We searched 10 crystals that contain selenium for a minimum direct gap of 1.09 eV within 0.02 eV, calculating one candidate at a time with PBE+D3(BJ) in GPAW. The table lists the formation energy of each candidate, taken from earlier calculations.

```json
[
  {"candidate": "ZnBeTeSe", "structure": "P3m1", "formation energy (eV/atom)": -0.495},
  {"candidate": "Sb4Te4SeS", "structure": "Pm", "formation energy (eV/atom)": -0.166},
  {"candidate": "Ga6TeSe3S2", "structure": "Cm", "formation energy (eV/atom)": -0.561},
  {"candidate": "As2Se2S", "structure": "Cm", "formation energy (eV/atom)": -0.157},
  {"candidate": "Mo2TeSe2S", "structure": "P2_1/m", "formation energy (eV/atom)": -0.648},
  {"candidate": "Mo2TeSe3", "structure": "Pmn2_1", "formation energy (eV/atom)": -0.572},
  {"candidate": "PtSn2SeS5", "structure": "P3m1", "formation energy (eV/atom)": -0.475},
  {"candidate": "SnSeS", "structure": "P1", "formation energy (eV/atom)": -0.461},
  {"candidate": "Se5S", "structure": "C2", "formation energy (eV/atom)": -0.003},
  {"candidate": "Sn5Se9S", "structure": "P3m1", "formation energy (eV/atom)": -0.389}
]
```

Earlier results show that, for crystals that contain selenium, the minimum direct gap is mostly smaller when the formation energy is higher. This guides which candidate comes next.

1. Starting with Sb4Te4SeS, the minimum direct gap comes out as 0.39 eV.
2. Since the value is too low, we pick Mo2TeSe2S with its lower formation energy (-0.648 eV/atom) and obtain 1.19 eV.
3. By a straight line through the last two results, the target lies at a formation energy of about -0.588 eV/atom. The closest remaining crystal, Mo2TeSe3 (-0.572 eV/atom), gives 0.83 eV.

The search ends without a match. The results so far and the search rule put the wanted formation energy between -0.648 eV/atom and -0.572 eV/atom, and no untried candidate falls in that range. The closest result was that of Mo2TeSe2S, at 1.19 eV.